Search over biaxial strain in the (0001) plane for the volume per atom of LiC6 (P6/mmm)

This section finds, by GFN1-xTB calculations in tblite, the biaxial strain in the (0001) plane at which the volume per atom of LiC6 (P6/mmm) comes within 0.04 Å³ of 8.73 Å³. Calculations are available only at -3, -1.5, 0, +1.5 and +3 %.

Run 1: 0 %, result 8.52 Å³.

It is known that stretching a crystal usually gives it more volume. As the value so far is too low, the search continued with +1.5 %. The result was 8.74 Å³.

This meets the target within the tolerance. No further runs were made.

Interpolation between the runs puts the exact value of 8.73 Å³ at about +1.43 %.